Which of 16 crystals that contain aluminium has a band gap of 3.122 eV, within 0.100 eV? We calculate the band gap one candidate at a time with PBE+D3(BJ) in the unnamed code. The table below gives the formation energy of each candidate, taken from earlier calculations.

```json
[
  {"candidate": "Al4B4P5N3", "structure": "Imm2", "formation energy (eV/atom)": -0.2779},
  {"candidate": "Ba2NbAlO6", "structure": "Fm-3m", "formation energy (eV/atom)": -3.0302},
  {"candidate": "Al3B5N8", "structure": "Pm", "formation energy (eV/atom)": -0.7844},
  {"candidate": "AlB5As6", "structure": "Amm2", "formation energy (eV/atom)": 0.4963},
  {"candidate": "AlAgO2", "structure": "P4/mmm", "formation energy (eV/atom)": -1.3528},
  {"candidate": "AlGa2In3Se6", "structure": "Cm", "formation energy (eV/atom)": -0.4877},
  {"candidate": "Al4Te3", "structure": "R-3m", "formation energy (eV/atom)": -0.0954},
  {"candidate": "TaAlF5", "structure": "Immm", "formation energy (eV/atom)": -2.3928},
  {"candidate": "Al6TeSe2S3", "structure": "Cm", "formation energy (eV/atom)": -0.6992},
  {"candidate": "Al2GaInTeSe3", "structure": "Cm", "formation energy (eV/atom)": -0.5179},
  {"candidate": "Al2GaIn3Se3S3", "structure": "Cm", "formation energy (eV/atom)": -0.6095},
  {"candidate": "Al3Ga5Te2Se3S3", "structure": "P3m1", "formation energy (eV/atom)": -0.5665},
  {"candidate": "AlAuI4", "structure": "R-3m", "formation energy (eV/atom)": -0.4272},
  {"candidate": "AlBN2", "structure": "Imm2", "formation energy (eV/atom)": -0.9396},
  {"candidate": "Al3B5Sb8", "structure": "Pm", "formation energy (eV/atom)": 0.4197},
  {"candidate": "AlGaTe2", "structure": "P3m1", "formation energy (eV/atom)": -0.3045}
]
```

For crystals that contain aluminium, earlier results indicate that the band gap is mostly smaller where the formation energy is higher, and the search made use of this.

The first calculation, for AlGaTe2, yields 0.504 eV.

The value falls short of the target, so the next candidate has a lower formation energy. This is TaAlF5, with −2.3928 eV/atom, and it gives 0.000 eV.

Against the rule of thumb, the step to TaAlF5 moved the result away from the target. The formation energy is therefore not all that matters, and we carry on. To raise the result, we choose a crystal with a lower formation energy, Ba2NbAlO6 at −3.0302 eV/atom, which gives 3.073 eV.

Since this result lies within the tolerance, the crystal is the one sought, and no further candidates were needed.